To find the pressure at which the lattice parameter c of TiMo4 (R-3m) comes to 30.97 Å, give or take 0.02 Å, I did a series of r2SCAN runs in VASP. Runs are possible at 0, 2, 4 and 6 GPa and at no other settings.

First run: 0 GPa, result 31.11 Å. The result so far is too high. Since pressure usually shortens the lattice parameters, I moved to 2 GPa, which gives 31.02 Å. Drawing a straight line through the last two results puts the target near 3.1 GPa. So next is 4 GPa, giving 30.94 Å. The two neighbouring settings 2 GPa and 4 GPa enclose the target of 30.97 Å, but both results miss it by more than the tolerance. The best I have is 4 GPa, which gives 30.94 Å. By linear interpolation, the target would sit at about 3.3 GPa.